The volume per atom of MoTe2 (P6_3/mmc) as a function of biaxial strain in the (0001) plane

Calculations with LDA, run in Quantum ESPRESSO, are used to locate the biaxial strain in the (0001) plane at which the volume per atom of MoTe2 (P6_3/mmc) comes to 23.5 Å³, with a tolerance of 0.1 Å³. Calculations are available at -2, -1, 0, +1 and +2 % and at no other settings.

The search opens with a run at 0 %, which gives 24.2 Å³.

The value so far is too high. Since stretching a crystal usually gives it more volume, the next setting is -1 %, which gives 23.8 Å³.

Fitting a straight line to the last two runs gives an estimate of about -1.8 % for the target. With -2 % as the nearest available setting, the result is 23.5 Å³.

Here the result agrees with the target of 23.5 Å³ to within the tolerance, and the search closes after three runs.